### Dependence of the lattice parameter a of NaCl (rock salt) on share of Cl replaced by F

Target: a lattice parameter a of 4.77 Å for NaCl (rock salt), to within 0.07 Å. Variable: share of Cl replaced by F. Calculations: PBEsol, GPAW. Calculations are available only at 0, 25, 50, 75 and 100 %.

Run 1: 75 %, result 4.98 Å. The value exceeds the target. One run does not show which way to go, so the next is at 50 %, giving 5.24 Å. A straight line through the last two results puts the target near 95 %. At 100 %, the nearest setting available, the value is 4.63 Å. No setting meets the tolerance. The neighbouring settings 75 % and 100 % bracket the target 4.77 Å, but neither result is close enough. The closest is 100 %, with 4.63 Å. Linear interpolation between the two results reaches the target at about 90 %.